## Finding a crystal with a wanted effective hole mass among crystals of space group P3m1

I searched 11 crystals of space group P3m1 for an effective hole mass of 0.359 mₑ, allowing 0.030 mₑ. The calculations were made with rSCAN in GPAW 26.7.0, one candidate after another. The structures were not relaxed in these calculations but had been relaxed with PBEsol before.

As a starting point, here are the minimum direct gaps of the candidates from earlier calculations.

```
candidate   minimum direct gap (eV)
YAl4BN6                       2.895
ScGaSb2                       0.817
Al3Ga3AsP5                    1.819
Zn3SeS2                       2.153
MgZnCd2Te4                    1.524
YAlN2                         2.929
AlIn2N3                       0.708
AlGaSbAs                      0.704
AlGa2AsP2                     1.967
Si3PbC4                       1.384
YScN2                         2.193
```

Among crystals of space group P3m1, a larger minimum direct gap has mostly gone together with a larger effective hole mass in earlier results, and this guided the search.

The first calculation, for YScN2, gave 0.459 mₑ. To bring the value down, the next crystal needed a smaller minimum direct gap. I took Zn3SeS2, with 2.153 eV, and the result was 0.368 mₑ. The search can stop here, as this crystal matches the target value, 0.359 mₑ.